# Tuning the electron affinity of WMoS4 (single layer) by strain along the line at right angles to a shortest lattice vector under uniaxial stress

Task: find the strain along the line at right angles to a shortest lattice vector under uniaxial stress at which the electron affinity of WMoS4 (single layer) reaches 4.388 eV, within 0.020 eV. Calculations with PBEsol in VASP answer this. The available settings are 0, +1.5, +3 and +6 %, and nothing in between can be run.

Run one: 0 %, giving 4.006 eV. Already at an end of the range, the first run gave a value that is too low. That leaves settings on one side only. Next is +1.5 %, which gives 4.092 eV.

The last two results, joined by a straight line, point to about +6.7 %. At +6 %, the closest setting, the value is 4.388 eV. This lies within the tolerance. Done in three runs.

The table gives every run, in order of execution.

\begin{tabular}{lr}
\hline
strain (\%) & electron affinity (eV) \\
\hline
0 & 4.006 \\
1.5 & 4.092 \\
6 & 4.388 \\
\hline
\end{tabular}